At which thickness of a film with (100) faces does the work function of NbP2 (C2/m) reach 3.94 eV, within 0.02 eV? We answer this with PBE calculations in GPAW 26.7.0. The underlying crystal structures were obtained by relaxation with PBEsol. Calculations are available only at 3.9, 7.7, 11.6 and 15.4 Å.

The run at 15.4 Å returns 3.63 eV. The opening run at an extreme setting came out too low, which leaves settings on one side only. At 11.6 Å, the value is 3.65 eV. Continuing beyond the last setting to 7.7 Å gives 3.75 eV. The direction is right, the step too small. At 3.9 Å, further on, the result is 3.95 eV. The target is reached at 3.9 Å, with 3.95 eV.